### Tuning the lattice parameter a of PbS (CsCl type) by pressure

The target is a lattice parameter a of 3.5795 Å for PbS (CsCl type), to within 0.0050 Å. The setting varied is pressure, and each run uses r2SCAN in the unnamed code. Calculations are available only at the following settings: 0, 1.5, 3 and 6 GPa.

The first run, at 0 GPa, gives 3.6366 Å. At this point the value is too high. From physics, pressure usually shortens the lattice parameters, so 1.5 GPa comes next, with a result of 3.6077 Å. A straight line through the last two runs reaches the target at about 3.0 GPa. The nearest available setting is 3 GPa, which gives 3.5824 Å. With that, the result lies within the tolerance, and the search stops after three runs.